Among 11 crystals with the rock-salt structure, I searched for a lattice parameter a of 5.19 Å within 0.08 Å, running PBE in GPAW for one candidate at a time. Mean atomic mass is available for all candidates beforehand:

| candidate | mean atomic mass (u) |
|---|---|
| PbS | 119.63 |
| PbTe | 167.40 |
| KI | 83.00 |
| PbSe | 143.09 |
| TaC | 96.48 |
| ZrS | 61.64 |
| AlCl | 31.22 |
| CeN | 77.06 |
| MgO | 20.15 |
| PrO | 78.45 |
| SnTe | 123.16 |

Earlier results for crystals with the rock-salt structure show that those with a higher mean atomic mass mostly have a larger lattice parameter a. That guides the choice here.

The first run, for MgO, gives 4.25 Å. Below target, so the next candidate has a higher mean atomic mass: ZrS at 61.64 u. It gives 5.22 Å. That is close enough to 5.19 Å to be within the tolerance, so this crystal is the one sought.